The target is a band gap of 4.52 eV for BN (R3m), with a tolerance of 0.03 eV. The number of layers is varied, and each setting is calculated with LDA (VWN) in FLEUR MaX-R8.1. Before these calculations, the structures had been relaxed with rev-vdW-DF2. Only the values 1, 2, 3 and 4 layers can be sampled in the calculations.

At 4 layers, the first run gives 3.87 eV. Run one used the outermost setting, and the value came out too low. The remaining settings are all on one side. The search moved to 3 layers. This run gave 4.05 eV. Not far enough yet. Continuing in the same direction, the run at 2 layers gives 4.29 eV. The last step went the right way but not far enough. The next run is at 1 layer, further on, and gives 4.54 eV. The result is within the tolerance, so the search stops. In total we made four runs.